### How the pressure sets the lattice parameter c of CdBr2 (R-3m)

We look for the pressure that brings the lattice parameter c of CdBr2 (R-3m) to 17.724 Å, with a tolerance of 0.060 Å. The calculations use PBE+D3(BJ) as implemented in CP2K. The calculations are limited to a fixed set of settings, namely 0, 1, 2 and 4 GPa.

At 0 GPa, the starting point, the result is 18.813 Å.

It is well established that pressure usually shortens the lattice parameters. With the current value too high, the sensible next choice is 2 GPa, and it yields 18.062 Å.

The step helped, though not enough. Continuing to 4 GPa gives 17.699 Å.

This meets the tolerance, and the search ends here, having taken three runs in total.